Among 11 crystals of space group Imm2, one with an effective electron mass of 0.579 mₑ, within 0.020 mₑ, is sought. The effective electron mass is obtained with PBEsol in GPAW, one candidate per run. The band gap of each candidate is known from earlier calculations and is listed below.

```
candidate	band gap (eV)
LaYAl2O6	4.10
Cd2PbS3	1.69
AlGaTeS2	1.89
Cd2PbSe3	1.41
Cd2PbTe3	1.11
CsTlP2S6	1.61
Zn2CdSeS2	1.16
Cd4HgS5	0.65
BaSrHf2O6	3.85
CsRbSnI5F	0.50
Mg4Cd4Te3SeS4	0.93
```

The choice is guided by earlier results for crystals of space group Imm2: a larger effective electron mass is mostly found where the band gap is larger.

The first calculation, for Zn2CdSeS2, yields an effective electron mass of 0.121 mₑ. Below target. Next is BaSrHf2O6, chosen for its larger band gap (3.85 eV), with the result 0.568 mₑ. The result matches the target of 0.579 mₑ within the tolerance, so this crystal is the one sought.